## Volume per atom of YSc2InN4 (Pmmm) as a function of biaxial strain in the (100) plane

At which biaxial strain in the (100) plane does YSc2InN4 (Pmmm) reach a volume per atom of 13.020 Å³, to within 0.040 Å³? This is settled by MACE-MPA-0 calculations run in MACE. Available settings for the runs: 0, +1, +2 and +3 %, and no others.

Run 1, at 0 %, comes out at 12.697 Å³.

With the value too low and the fact that stretching a crystal usually gives it more volume, +1 % is the next setting to run. It yields 12.895 Å³.

The target should fall at about +1.6 %, going by a straight line through the last two runs. +2 % is the nearest available choice and gives 13.098 Å³.

Neither +1 % nor +2 % comes within tolerance of the target, although the two neighbours bracket 13.020 Å³. Of the two, +2 % is closer, at 13.098 Å³. By linear interpolation the target would sit at about +1.6 %.